## Control of the band gap of WTeSe (single layer) by the biaxial strain in its plane

To find where the band gap of WTeSe (single layer) equals 0.910 eV within 0.020 eV, we vary the biaxial strain in its plane and calculate each setting with WC in FLEUR. A relaxation with PBE provides the crystal structures used here. We compute this quantity only at 0, +1, +2 and +3 %.

The first run, at 0 %, gives 1.350 eV. The search starts at one end of the range, where the value turns out too high. The remaining settings all lie on one side, and the run with +1 % returns 1.238 eV. The last step goes the right way but not far enough, so we continue to +2 %, which gives 1.104 eV. A straight line through the last two runs reaches the target at about +3.4 %. The nearest available setting, +3 %, gives 0.922 eV. This result lies within the tolerance, and the search ends.